Goal for Sc5GaN6 (P-6m2): find the strain along [0001] under uniaxial stress that gives a density of 4.07 g/cm³, to within 0.01 g/cm³. Runs are done in Quantum ESPRESSO at the PBEsol level. The available settings are -1.5, 0, +1.5 and +3 %, and no others can be run.

Beginning with 0 %, the value comes out at 4.10 g/cm³.

So far the value is too high. Known from physics: stretching a crystal usually lowers its density. Next run uses +1.5 % and gives 4.07 g/cm³. Close enough to 4.07 g/cm³. Stopped after two runs.